Among 15 crystals that contain aluminium, we look for one with a density of 5.61 g/cm³, within 0.30 g/cm³. Each candidate is calculated in turn, using PBE in VASP 6.6.1.

The table below gives the known mean atomic mass of each candidate.

```
candidate            mean atomic mass (u)
Al2Ga3In3N8 (P3m1)                     45
AlB3N4 (P-43m)                         14
YAlInN3 (Cm)                           45
TiNbAl4Ru2 (P-4m2)                     56
Sc3Al2Ga2InO12 (R3)                    32
Al5GaN6 (R3)                           24
BaCaAl8 (C2/m)                         39
Al4NiPt3 (R3)                          94
AlCo3 (P-3m1)                          51
Al2Pt (I4/mmm)                         83
Al7Pt4Ir (P2/m)                        97
AlB3P2N2 (Imm2)                        19
Al3Ga2InN6 (P1)                        35
AlGaIn2Sb4 (Cm)                       102
ScAl2In2N5 (R3m)                       40
```

Earlier results for crystals that contain aluminium show that those with a higher mean atomic mass mostly have a higher density. This guides the choice of the next candidate.

1. The first candidate is BaCaAl8, with a density of 2.89 g/cm³.
2. The result lies below the target. We therefore move to TiNbAl4Ru2, with a higher mean atomic mass of 56 u, and obtain 6.22 g/cm³.
3. The linear estimate from the last two results places the target near a mean atomic mass of 53 u. The closest remaining candidate is AlCo3, at 51 u, which yields 7.30 g/cm³.
4. Contrary to the rule of thumb, AlCo3 takes us further from the target. The mean atomic mass is clearly not the only factor, and the search goes on. To bring the value down, we pick ScAl2In2N5, whose mean atomic mass of 40 u is lower. This yields 4.88 g/cm³.
5. To bring the value up, we pick Al2Ga3In3N8, whose mean atomic mass of 45 u is higher. This yields 5.73 g/cm³.

The search is therefore over: this crystal meets the requirement.